### Finding the pressure at which Ni3PtGe4 (P4/mmm) reaches a target lattice parameter a

In this exercise, we look for the pressure at which Ni3PtGe4 (P4/mmm) has a lattice parameter a of 2.984 Å, to within 0.005 Å. The calculations use PET-OMat-S in UPET 0.3.1. The settings you can choose from are 0, 5, 10 and 15 GPa, and nothing in between can be run.

The first run, at 0 GPa, gives 3.021 Å. At this point the result is too high, and pressure usually shortens the lattice parameters. The search therefore continues with 10 GPa, which yields 2.950 Å. A straight line through the last two runs reaches the target at about 5.2 GPa. The nearest available setting is 5 GPa, which gives 2.982 Å. That meets the target of 2.984 Å within the tolerance, and the search ends.